Share of Zn replaced by Cd required for a target volume per atom of MgZn4O5 (Cm)

At which share of Zn replaced by Cd does the volume per atom of MgZn4O5 (Cm) reach 11.769 Å³, within 0.200 Å³? Calculations with PBEsol in the unnamed code answer this. Calculations are available only at 0, 25, 50, 75 and 100 %.

The first run, at 25 %, gives 12.531 Å³. Too high, with no direction known from one run. A second run at 0 % gives 11.786 Å³. The result is within the tolerance, so the search stops here, after two runs.